The question is at which biaxial strain in the (100) plane the strain normal to the plane of Ge3Sn (P-4m2) reaches -1.78 %, within 0.20 %. This can be answered with calculations using GFN1-xTB in tblite. Only the following settings can be run: -2, -1, +1 and +2 %.

At +1 % the result is -0.94 %.

The value so far is too high. Since a crystal that is stretched in a plane usually gets thinner across it, the next setting to try is +2 %, which gives -1.80 %.

That is within tolerance of the target, so the search stops here.